I look among 13 crystals of space group P3m1 that contain carbon for one with an elastic constant C13 of 129.7 GPa within 6.0 GPa, calculating each candidate in turn with PET-MAD-S 1.6 in UPET. Earlier calculations provide the formation energy for each candidate, as follows.

| candidate | formation energy (eV/atom) |
|---|---|
| Ta2GeSnC2 | 0.296 |
| NbSi3Ge2C2 | 0.301 |
| Ti3Mo3C2N4 | -0.913 |
| Zr2TaSiC4 | -0.215 |
| Ga2CS | -0.186 |
| TiMo3CN3 | -0.740 |
| Ge2SnPb5C4 | 1.036 |
| HfTiCN | -1.362 |
| HfMoC | -0.525 |
| Hf3Mo3C2N4 | -0.774 |
| TiNbCN | -0.914 |
| Si3Sn4C | 0.663 |
| Zr3Mo3C2N4 | -0.769 |

My choice was guided by earlier results for crystals of space group P3m1 that contain carbon. In these, a higher formation energy mostly comes with a lower elastic constant C13.

My first calculation is for Zr2TaSiC4 and gives 117.0 GPa.

The last result falls short, so I turn to HfMoC, whose formation energy of -0.525 eV/atom is lower. This gives 129.3 GPa.

So this crystal is the one I was looking for, found after two runs.